Finding the biaxial strain in the (001) plane at which AlBAs2 (P-4m2) reaches a given longitudinal speed of sound

Search for the biaxial strain in the (001) plane that brings the longitudinal speed of sound of AlBAs2 (P-4m2) to 6.48 km/s, within 0.01 km/s, using PBEsol calculations in Quantum ESPRESSO. Possible settings for the runs: -1, 0, +1 and +2 % only.

Starting at +2 % gives 6.27 km/s. A value below the target at the end of the range leaves only one direction open. The run with +1 % comes next and gives 6.35 km/s. The last two runs, joined by a straight line, meet the target at roughly -0.6 %. Using -1 %, the nearest available, gives 6.47 km/s. That meets the target of 6.48 km/s within tolerance. No further runs needed.

All runs described above are listed below in the order in which they were made.

```
strain (%)  longitudinal speed of sound (km/s)
2                                         6.27
1                                         6.35
-1                                        6.47
```